The target is an effective hole mass of 0.60 mₑ, with a tolerance of 0.03 mₑ, among 10 crystals of four elements. Each candidate is calculated in turn with PBE+D3(BJ) in the unnamed code. Each candidate's minimum direct gap comes from earlier calculations and is shown in the following table.

<table>
<tr><th>candidate</th><th>structure</th><th>minimum direct gap (eV)</th></tr>
<tr><td>ZrHf2TiS8</td><td>P2/m</td><td>0.5</td></tr>
<tr><td>WMoSe3S</td><td>Cm</td><td>1.2</td></tr>
<tr><td>AlB3P2N2</td><td>Pmm2</td><td>1.2</td></tr>
<tr><td>NbReMoS6</td><td>Cm</td><td>1.0</td></tr>
<tr><td>WMo3Se4S4</td><td>Cm</td><td>1.3</td></tr>
<tr><td>Sb2PI2Cl</td><td>Pmc2_1</td><td>0.7</td></tr>
<tr><td>In8TeSe6S</td><td>R3m</td><td>0.3</td></tr>
<tr><td>Ga3In3TeSe5</td><td>Cm</td><td>0.4</td></tr>
<tr><td>AlB5P3N3</td><td>Amm2</td><td>0.5</td></tr>
<tr><td>LiH3CS3</td><td>Pna2_1</td><td>2.4</td></tr>
</table>

The choice of candidates follows a pattern seen in earlier results for crystals of four elements: a larger minimum direct gap mostly comes with a larger effective hole mass. A first calculation for NbReMoS6 yields an effective hole mass of 0.78 mₑ. Too high. The search turns to Sb2PI2Cl, whose minimum direct gap of 0.7 eV is smaller, and finds 0.86 mₑ. The result for Sb2PI2Cl moved away from the target, against the rule of thumb, so minimum direct gap is not all that counts. The search goes on. Since the value is above the target, a candidate with a smaller minimum direct gap is chosen: ZrHf2TiS8, at 0.5 eV. Its result is 0.58 mₑ. That makes it the crystal sought, and the search stops after three runs.